## Screening crystals of space group P4/mmm that contain tin for a target maximum zone-centre phonon frequency without LO shift

The candidates are 10 crystals of space group P4/mmm that contain tin. The goal is a maximum zone-centre phonon frequency without LO shift of 227.31 cm⁻¹, within 7.00 cm⁻¹. Each candidate is calculated separately with PET-OMat-S in UPET 0.3.1.

Earlier calculations give the mean nearest-neighbour distance for every candidate. They are listed below.

```
candidate   mean nearest-neighbour distance (Å)
SnPb3Te2S2                               3.1219
KLaSn2Se6                                2.8859
InSnTe2                                  3.1761
Ca2VSnO6                                 2.0905
Zn4Ni5Sn                                 2.5340
Cs2SnPbCl6                               3.0611
Sn4Te3Se                                 3.1116
Y2CdPdSn4                                3.1620
La6AlSn                                  3.5264
Al7Sn                                    2.8746
```

In earlier results for crystals of space group P4/mmm that contain tin, the mean nearest-neighbour distance and the maximum zone-centre phonon frequency without LO shift mostly move in opposite directions. Candidates with a larger mean nearest-neighbour distance are therefore expected to have a lower maximum zone-centre phonon frequency without LO shift. This guides the choice.

1. The first candidate is Y2CdPdSn4. Its maximum zone-centre phonon frequency without LO shift comes out as 186.81 cm⁻¹.
2. The result lies below the target. The search moves to a smaller mean nearest-neighbour distance. The next candidate is Cs2SnPbCl6, with 3.0611 Å. It yields 226.45 cm⁻¹.

Its result matches the target of 227.31 cm⁻¹ within the tolerance. This crystal is the one sought.